## Identification of a crystal with a specified formation energy among crystals that contain molybdenum

From a set of 11 crystals that contain molybdenum, a crystal with a formation energy of −1.1723 eV/atom, within 0.0500 eV/atom, is to be found by successive r2SCAN+D3(BJ) calculations with GPAW.

The following table lists the candidates together with their volume per atom, taken from earlier calculations.

```
candidate,structure,volume per atom (Å³)
ReMoTe4,P2_1/m,25.384
TaMoSe4,Cm,21.061
ReMo3Te4S4,Pm,21.200
MoSeS,P-3m1,19.089
NbMoSe4,P-3m1,21.209
Mo2TeSe2S,P3m1,20.835
ZrMoS4,Cm,19.651
WMoP2I2,Pmc2_1,22.613
TaMoTe2Se2,P3m1,23.706
ReMoP2I2,Pmc2_1,22.557
TiMoS4,Cm,18.157
```

Earlier results for crystals that contain molybdenum show that a larger volume per atom mostly goes with a higher formation energy, and this trend is used to guide the choice of candidates.

A value of −0.5075 eV/atom is obtained for ReMo3Te4S4, the first candidate.

Since this result is too high, a crystal with a smaller volume per atom is selected next: TiMoS4, with 18.157 Å³, which gives −1.1690 eV/atom.

This crystal is therefore the one sought, and the search was ended after two runs.